**Selecting from crystals that contain indium by maximum atomic spin moment**

Task: among 10 crystals that contain indium, find one whose maximum atomic spin moment is 2.6 μB, within 0.1 μB. The maximum atomic spin moment comes from PW91 calculations in FLEUR, done one at a time. The crystal structures were relaxed beforehand with PBE. The table below gives the density of states near the Fermi level of every candidate, taken from earlier calculations.

```
candidate   structure  DOS within 0.2 eV of the Fermi level (states/eV per atom)
InCo4Ge         P-6m2                                                       1.75
InNi3      Cu3Au type                                                       1.06
In2Fe3           R-3m                                                       0.93
MnInNi2       Heusler                                                       0.69
InCoNi       P6_3/mmc                                                       1.25
Mn3InC          Pm-3m                                                       1.10
CrInCN         P4/mmm                                                       0.50
InFePd6        P4/mmm                                                       0.72
InFe3      Cu3Au type                                                       0.51
InCo2Cu          P3m1                                                       0.84
```

Previous results for crystals that contain indium suggest a link: a higher density of states near the Fermi level mostly comes with a smaller maximum atomic spin moment. The choice of candidates follows this.

The first candidate is InCoNi. Its maximum atomic spin moment comes out as 0.8 μB.

Since the value is too low, InFe3 is chosen next for its lower density of states near the Fermi level, 0.51 states/eV per atom. It gives 2.4 μB.

That is too low, so the next candidate has a lower density of states near the Fermi level: CrInCN, with 0.50 states/eV per atom. It gives 2.7 μB.

This is the crystal the search was aiming for.